At what biaxial strain in the (001) plane does the in-plane stress of Li2MnCoP2 (P-4m2) reach 1.7 GPa, within 0.2 GPa? We answer this with PBE calculations in VASP 6.6.1. The calculations can be done at -1, -0.5, +0.5 and +1 %. No other settings are available.

At +0.5 %, the first run gives 0.9 GPa. The last value was too low. Since more stretching needs more tensile stress, the right move is toward +1 %. The result there is 1.7 GPa. That is within the tolerance, so the search stops here.